**Searching crystals that contain gallium for a chosen band gap**

Calculations with PBE in VASP are used to find which of 16 crystals that contain gallium has a band gap of 2.68 eV. Candidates are taken one by one, and a deviation of up to 0.10 eV is accepted. Relaxation of the structures was done earlier, using PBEsol.

For each candidate, the mean atomic mass is already available:

```
candidate   structure  mean atomic mass (u)
AlGa3Sb4          R3m                    90
YAl3Ga2N6        P3m1                    33
Lu2GaInO6       P-6m2                    63
Sc2GaIn2N5        R3m                    46
GaAlN2           P3m1                    31
AlGaO3            R32                    29
AlGa2InO6          R3                    38
Ga2CdTe4          I-4                   109
AlGa5N6            R3                    38
GaCuSe2         I-42d                    73
Al2GaInN4          Cm                    37
LaGa2          P6/mmm                    93
CrGa4            Immm                    66
NbGaO4           Cmmm                    38
NaAlGa         P4/nmm                    40
ScGaN2            R3m                    36
```

The search relies on a trend seen in earlier results for crystals that contain gallium. Those with a higher mean atomic mass mostly have a smaller band gap.

First comes YAl3Ga2N6, with a band gap of 0.63 eV.

Since the value is too low, AlGaO3 is chosen next for its lower mean atomic mass, 29 u. It gives 4.07 eV.

That is too high, so the next candidate has a higher mean atomic mass: GaAlN2, with 31 u. It gives 2.74 eV.

This is the crystal the search was aiming for.